I want to know at which biaxial strain in the (001) plane the in-plane stress of Hf2SiSnO8 (I-4m2) reaches 9.804 GPa, within 1.000 GPa. I answer this with LDA calculations in SIESTA. The available runs cover -3, -1.5, +1.5 and +3 % and nothing in between.

Starting at -1.5 %, I obtain -6.251 GPa. With the value too low, I used what is known from physics: more stretching needs more tensile stress. That pointed me to +3 %, and the run gave 10.184 GPa.

That is within the tolerance, so I ended the search here after two runs. By interpolation between runs, the value would be exactly 9.804 GPa at about +2.90 %.